# Which of the crystals of four elements reaches a chosen band gap

The task is to find, among 9 crystals of four elements, a crystal with a band gap of 2.307 eV within 0.100 eV. We use MS2 in VASP 6.6.1 and treat the candidates one by one.

For each candidate, the formation energy is already known from previous calculations. The table collects these values.

\begin{tabular}{lrr}
\hline
candidate & structure & formation energy (eV/atom) \\
\hline
HfTaVN3 & P3m1 & -1.250 \\
HgPb5Te3S3 & P3m1 & -0.173 \\
GaInSbAs & Pmm2 & -0.150 \\
BaCaSn2O6 & P4/mmm & -2.398 \\
ZrHf2TiO8 & P-42m & -3.548 \\
Hg5Te2Se2S & Imm2 & -0.145 \\
K2SrTa2O7 & I4/mmm & -2.874 \\
Nb2W2Si3Ge & Pmm2 & -0.085 \\
Hf2SiPbO8 & P2 & -2.704 \\
\hline
\end{tabular}

The choice of the next candidate follows a trend seen in earlier results for crystals of four elements: a higher formation energy mostly comes with a smaller band gap.

1. The search starts with GaInSbAs. Its band gap is 0.000 eV.
2. Since the result falls short of the target, the next candidate has a lower formation energy. We take Hf2SiPbO8 (−2.704 eV/atom) and find 2.390 eV.

The search ends with Hf2SiPbO8, whose value of 2.390 eV matches the target.